Among 11 films that contain strontium, I looked for one with a surface energy of 0.47 J/m² within 0.03 J/m², calculating the surface energy with PBE in VASP 6.6.1 for one candidate at a time. The following table gives the previously calculated mean nearest-neighbour distance for each candidate.

| candidate | crystal structure | film | mean nearest-neighbour distance (Å) |
|---|---|---|---|
| SrCaTeS(11-20) | R3m | 11.0 Å | 2.920 |
| SrCuO2(001) | Cmcm | 6.0 Å | 2.048 |
| Sr2CuO3(100) | Immm | 5.3 Å | 2.086 |
| SrZrGaSb(010) | Amm2 | 4.2 Å | 2.874 |
| Sr4Bi2O(100) | I4/mmm | 5.1 Å | 2.840 |
| SrMg2N2(11-20) | P-3m1 | 7.3 Å | 2.187 |
| SrCoNiAs2(100) | I-4m2 | 8.1 Å | 2.470 |
| BaSrCuO3(100) | C2/m | 6.5 Å | 2.194 |
| SrTiO3(100) | I4/mcm | 5.6 Å | 1.977 |
| BaSrMg2(010) | Cm | 4.1 Å | 3.427 |
| SrCa2BiP(110) | P4/mmm | 6.1 Å | 2.915 |

Among films that contain strontium, a larger mean nearest-neighbour distance has in earlier calculations mostly gone together with a lower surface energy, and I relied on this to choose the next candidate.

The first candidate was SrMg2N2(11-20), for which I obtained a surface energy of 1.29 J/m².

This is too high, so I turned to a crystal with a larger mean nearest-neighbour distance: BaSrMg2(010), whose mean nearest-neighbour distance is 3.427 Å. It gave 0.47 J/m².

With this result inside the tolerance, I identified this crystal as the one sought.